## Finding the pressure that gives ZrH2 (I4/mmm) the wanted lattice parameter a

This page tracks a search: what pressure brings the lattice parameter a of ZrH2 (I4/mmm) to 3.5234 Å, to within 0.0030 Å? The calculations use PBEsol in Quantum ESPRESSO. Only 0, 4, 8 and 12 GPa are available as settings for the runs.

At 8 GPa, the first calculation yields 3.4807 Å. The current value is too low. Physics tells us that pressure usually shortens the lattice parameters. On that basis we pick 0 GPa next and get 3.5217 Å. This lies within the tolerance, so the search stops here after two runs.